**Tuning the volume per atom of Ga2In3Sb3As2 (Cm) by strain along [100] under uniaxial stress**

At which strain along [100] under uniaxial stress does the volume per atom of Ga2In3Sb3As2 (Cm) reach 29.209 Å³, within 0.020 Å³? I answer this question with calculations using PBEsol in VASP. Calculations are available only at the following settings: -1.5, -0.75, 0, +0.75 and +1.5 %.

A first calculation at +1.5 % yields 29.664 Å³. It is known that stretching a crystal usually gives it more volume. With the current value too high, this points me towards +0.75 %, where the result is 29.546 Å³.

The straight line through the previous two results meets the target near -1.39 %. I chose -1.5 % as the closest setting and obtained 29.200 Å³. That is close enough to 29.209 Å³, and the search is complete.